The biaxial strain in the (010) plane at which BN (Fmm2) reaches the wanted maximum zone-centre phonon frequency without LO shift

We looked for the biaxial strain in the (010) plane that brings the maximum zone-centre phonon frequency without LO shift of BN (Fmm2) to 1369.00 cm⁻¹, with a tolerance of 8.00 cm⁻¹, using rev-vdW-DF2 in VASP 6.6.1. The runs were limited to -1.5, -0.75, 0, +0.75 and +1.5 %, so no other settings were available to us.

The first run, at 0 %, gives 1341.87 cm⁻¹. The value is below the target, but from a single run we do not know in which direction to move. A second run at −1.5 % gives 1426.65 cm⁻¹.

From a straight line through the last two runs we expect the target at about −0.48 %. The nearest setting is −0.75 %, giving 1383.83 cm⁻¹. The target of 1369.00 cm⁻¹ lies between the results for −0.75 % and 0 %, which are neighbouring settings, but neither result is within the tolerance. The closest one is −0.75 % with 1383.83 cm⁻¹. A straight line between the two results would reach the target at about −0.48 %.